Calculations with PET-OMAD-S in UPET 0.3.1 were used to establish the biaxial strain in the (001) plane at which NiCu4 (C2/m) attained a strain normal to the plane of -4.0 %, with a tolerance of 0.4 %. The grid of settings comprised -3, -1.5, +1.5 and +3 % only.

The initial setting was -1.5 %, giving 1.8 %. Because a crystal that is stretched in a plane usually gets thinner across it, and the result up to that point was too high, +3 % was chosen next. It gave -3.9 %. This lay close enough to the target of -4.0 %, and the search stopped after two runs.